The search concerns HfAu2 (I4/mmm) and asks which pressure brings its mean nearest-neighbour distance to 2.872 Å, within 0.003 Å. The answer is obtained from WC calculations in SIESTA. Calculations are available only at 0, 3, 6 and 9 GPa.

At 0 GPa, the starting point, the calculation gives 2.878 Å. So far the result is too high. It is known that pressure usually brings the atoms closer together. The search therefore moves to 6 GPa, and the result there is 2.848 Å. The target lies between the results at 0 GPa and 6 GPa, so the next run is made at 3 GPa, between the two. It gives 2.862 Å. The target of 2.872 Å lies between the results for 0 GPa and 3 GPa, which are neighbouring settings, but neither result is within the tolerance. The closer of the two is 0 GPa, with 2.878 Å. Linear interpolation between the two results reaches the target at about 1.1 GPa.